The aim is to find the biaxial strain in its plane at which TiTeS (single layer) has a film height of 3.097 Å, within 0.007 Å. Each run is a SevenNet-l3i5 calculation in SevenNet 0.13.0. The available settings are -2, -1, 0, +1 and +2 %, and runs at any other setting are not possible.

The search begins at −2 %, which gives 3.167 Å.

The value from the first run, taken at a range limit, exceeds the target. The search continues on the one open side with 0 %, which gives 3.100 Å. That meets the target of 3.097 Å. Search complete.